The question here is at which pressure the band gap of ZrCdBr2O2 (P4mm) reaches 0.96 eV, within 0.01 eV, and calculations with LDA in SIESTA 5.4.2 are used to answer it. All structures had first been relaxed with PBE+D3(BJ), and the present calculations were carried out on these relaxed structures. Only the settings 0, 1, 2 and 4 GPa are open to calculation, which means that the value in question has to be located within this fixed set.

At 0 GPa, the starting point, the result is 1.10 eV. The search began at an end of the available settings, where the result proved too high. With every remaining option on the opposite side, the natural next step was 1 GPa, and it produced 1.05 eV.

The last two runs, joined by a straight line, suggest that the target is reached at about 2.8 GPa. We therefore take 2 GPa, the nearest setting, and obtain 1.01 eV. Taking the last two results as lying on a straight line gives an estimate of about 3.2 GPa for the target. The closest setting available is 4 GPa, where the calculation gives 0.96 eV. With this value inside the tolerance, the search comes to an end.